At which pressure does the density of WB (Cmcm) attain 15.74 g/cm³, within a tolerance of 0.04 g/cm³? This question is addressed by r2SCAN calculations in GPAW. Calculations could be carried out only at 0, 5, 10 and 20 GPa.

A first calculation is made at 0 GPa, giving 15.61 g/cm³.

The value obtained so far is too low. Since pressure raises the density, the next run used 5 GPa, which gave 15.82 g/cm³. The target of 15.74 g/cm³ lies between the results for 0 GPa and 5 GPa, which are neighbouring settings, but neither result falls within the tolerance. The closer of the two is 5 GPa, at 15.82 g/cm³. Linear interpolation between them reaches the target at approximately 3.1 GPa.